# How the strain along [001] under uniaxial stress sets the transverse strain of CaCO3 (Pnma)

The aim here is to find the strain along [001] under uniaxial stress at which CaCO3 (Pnma) has a transverse strain of -0.8 %, to within 0.1 %, using PET-MAD-S 1.6 in UPET 0.3.1. We can run calculations at -2, -1, +1 and +2 %, and at no other settings.

The first run, at -2 %, gives 0.7 %. So far the value is too high. Since a crystal that is stretched in one direction usually shrinks across it, the next run moves to the side that this points to, with +1 %, and gives -0.4 %. A straight line through the last two runs reaches the target at about +2.1 %. The nearest available setting is +2 %, which gives -0.8 %. This is close enough to the target of -0.8 %, within the tolerance, and the search ends after three runs.

The following table brings together each of the runs described above, kept in their original order.

```
strain (%)	transverse strain (%)
-2	0.7
1	-0.4
2	-0.8
```